# Finding a crystal with a required Fermi velocity among crystals that contain aluminium

In this example we ask which of 10 crystals that contain aluminium has a Fermi velocity of 11.75 ×10⁵ m/s, within 0.40 ×10⁵ m/s. The Fermi velocity is calculated for one candidate at a time, using PBE in GPAW.

Before we begin, it is helpful to see the volume per atom of each candidate. The values in the table come from earlier calculations.

| candidate | structure | volume per atom (Å³) |
|---|---|---|
| ZnAlAu | half-Heusler | 18.760 |
| Al2Tl | CdI2 type | 21.897 |
| TiAl2Ru | Heusler | 14.746 |
| Al2Ni | Immm | 13.536 |
| TiAlCoPt | Pmmm | 14.126 |
| Al2Si | CdI2 type | 15.732 |
| ZrAlC2 | P4/mmm | 11.747 |
| AlAgRuW | F-43m | 15.457 |
| AlSnAsSe | P4/mmm | 22.958 |
| AlIr2W | P4/mmm | 14.427 |

For crystals that contain aluminium, earlier results suggest a simple rule: where the volume per atom is larger, the Fermi velocity is mostly higher as well. We let this rule guide the search.

The first candidate is ZrAlC2, with a calculated Fermi velocity of 4.37 ×10⁵ m/s. Because this is too low, the next run is for ZnAlAu, a crystal with a larger volume per atom (18.760 Å³). It yields 11.82 ×10⁵ m/s. This is the crystal we were looking for, and the search ends here after two runs.